The task is to find a crystal with a volume per atom of 10.38 Å³, within 0.50 Å³, among 13 crystals that contain silicon. Calculations run one by one with PW91 in SIESTA. Each candidate's mean atomic mass is known in advance:

| candidate | mean atomic mass (u) |
|---|---|
| HfSi (Cmmm) | 103.3 |
| Ni2Pd2SiGe3 (Pm) | 72.0 |
| Mo3Si (Pm-3n) | 79.0 |
| SiC (R3m) | 20.0 |
| TiTaSi4 (F222) | 56.9 |
| LuIn2Si (P4/mmm) | 108.2 |
| MgSiO3 (R-3) | 20.1 |
| Zr3Si5Ge8 (Pmm2) | 62.2 |
| SiSn (P-3m1) | 73.4 |
| SiC (zinc blende) | 20.0 |
| CoNi2IrSi4 (Pm) | 60.1 |
| TiTaSi2 (Pmmm) | 71.2 |
| Ti3Ni3Si2Ge (P-6) | 49.8 |

Earlier results for crystals that contain silicon show a trend. Those with a higher mean atomic mass mostly have a larger volume per atom. This guides the choice of the next candidate. The search starts with Zr3Si5Ge8, which gives 24.34 Å³. Too high. So the next pick has a lower mean atomic mass. SiC (zinc blende), with 20.0 u, gives 10.67 Å³. The target was 10.38 Å³. This crystal meets it. No further candidates are needed.